## Screening crystals that contain arsenic for a target band gap

The target is a band gap of 0.833 eV, within 0.070 eV, among 13 crystals that contain arsenic. The band gap is obtained for one candidate at a time from B3LYP calculations in PySCF 2.15.1. Prior to these calculations, all structures were relaxed with PBEsol.

The following table gives the mean atomic mass of every candidate, which is known in advance.

\begin{tabular}{lrr}
\hline
candidate & structure & mean atomic mass (u) \\
\hline
GaInAs2 & P-4m2 & 83.60 \\
Al4AsP3 & P-43m & 34.47 \\
AlGa2As3 & P3m1 & 65.20 \\
In2AsP & P-4m2 & 83.88 \\
Ga3SbAsP & P3m1 & 72.80 \\
Ga2SbAs & P-4m2 & 84.03 \\
AlGaIn2As4 & P-42m & 78.25 \\
CaZn2As2 & P-3m1 & 64.14 \\
Al4Sb2AsP & Pmm2 & 57.17 \\
Cd2AsCl & P3m1 & 83.80 \\
AlIn2As3 & P3m1 & 80.23 \\
Al2InAs2P & I-4m2 & 58.27 \\
GaAs & wurtzite & 72.32 \\
\hline
\end{tabular}

For crystals that contain arsenic, earlier results indicate that the band gap is mostly smaller where the mean atomic mass is higher. The choice of the next candidate follows this.

Starting with Al4AsP3, the calculation gives a band gap of 2.760 eV. The result lies above the target. Moving to a higher mean atomic mass, the next candidate is GaAs, at 72.32 u, and it gives 1.461 eV. This is too high, so a crystal with a higher mean atomic mass is taken next: Ga2SbAs, whose mean atomic mass is 84.03 u. It gives 0.892 eV. Having reached the target after three runs, the search ends with this crystal.